Target: a transverse strain of 0.153 % for WO3 (P4/ncc), within 0.040 %, to be reached by adjusting the strain along [001] under uniaxial stress. Runs use PET-OMAD-S in UPET. Runs are possible only at -1.5, -0.75, +0.75 and +1.5 %.

A first calculation at −1.5 % yields 0.382 %.

Current result too high, and a crystal that is stretched in one direction usually shrinks across it, so the search moves to −0.75 %. Result: 0.175 %. The search ends with this run, as the result lies within the tolerance.